For AlGaIn2N4 (Cm), the minimum direct gap is to be brought to 0.633 eV, within 0.005 eV, by choice of strain along [100] under uniaxial stress. Each run is a calculation with PBE in Quantum ESPRESSO. Admissible settings: 0, +0.75, +1.5 and +2.25 %. No intermediate values can be computed.

The first run, at 0 %, gives 0.739 eV. The first run, made at the end of the available range, gave too high a value. This leaves the settings on one side only. Of these, +0.75 % is next, and it yields 0.704 eV. From the last two runs, a straight line puts the target near +2.27 %. Taking the closest setting, +2.25 %, gives 0.631 eV. This meets the target 0.633 eV within the tolerance. The search ends, having taken three runs.